The aim here is to find the pressure at which Ag (fcc) has a volume per atom of 16.9 Å³, within 0.1 Å³, using PET-MAD-S 1.6 calculations in UPET 0.3.1. Calculations can be carried out only at 0, 3, 6, 9 and 12 GPa, so any answer is restricted to these settings.

A first calculation at 0 GPa returns 17.5 Å³. At this point the result is too high. It is known that pressure lowers the volume per atom, so the search moves to 6 GPa, obtaining 16.4 Å³. The last two runs, joined by a straight line, point to about 3.3 GPa. Running at the nearest available setting, 3 GPa, gives 16.9 Å³. This lies within the tolerance, so the search ends.